## The net spin moment per atom of crystals that contain nickel: selecting a candidate with a desired value

Among 9 crystals that contain nickel, a crystal is sought with a net spin moment per atom of 0.081 μB, within a tolerance of 0.008 μB. The net spin moment per atom of each candidate is calculated in turn with PBE, using VASP 6.6.1. Earlier calculations provide the volume per atom for every candidate, as given in the following table.

| candidate | volume per atom (Å³) |
|---|---|
| Sc3Ni13B2 (P6/mmm) | 12.1 |
| Li3AlNi3O8 (R-3m) | 9.1 |
| Li2CdNi11Bi7 (Pm) | 17.6 |
| Zn3Ni2Rh7C3 (Pmma) | 12.1 |
| MnNi2Pt (C2/m) | 12.9 |
| Nb4FeNi2As8 (P-4m2) | 16.3 |
| YNi4SiGe (Pnma) | 13.8 |
| Li3FeNi3O8 (R-3m) | 9.1 |
| Y4Ni16B3C (P-6m2) | 12.3 |

Earlier results for crystals that contain nickel show that those with a larger volume per atom mostly have a smaller net spin moment per atom, and this guides the choice of candidates.

For Li3AlNi3O8, the first candidate, the calculation yields 0.133 μB. The result lies above the target. A candidate with a larger volume per atom is therefore selected, namely Sc3Ni13B2, at 12.1 Å³, and its calculation yields 0.078 μB. Accordingly, this is the crystal that was looked for, and no further candidates need be examined.